# Finding the biaxial strain in the (0001) plane that gives CdIr4 (R-3m) the wanted volume per atom

The question is at which biaxial strain in the (0001) plane the volume per atom of CdIr4 (R-3m) reaches 15.23 Å³, within 0.03 Å³. I answer it with PET-OMat-S calculations in UPET. Runs are available only at -1.5, -0.75, 0, +0.75 and +1.5 %.

A first calculation at 0 % yields 15.40 Å³. It is known that stretching a crystal usually gives it more volume. The value I have is too high, so I stepped to -0.75 % on the appropriate side and obtained 15.24 Å³. That meets the target within tolerance. I ended the search after two runs.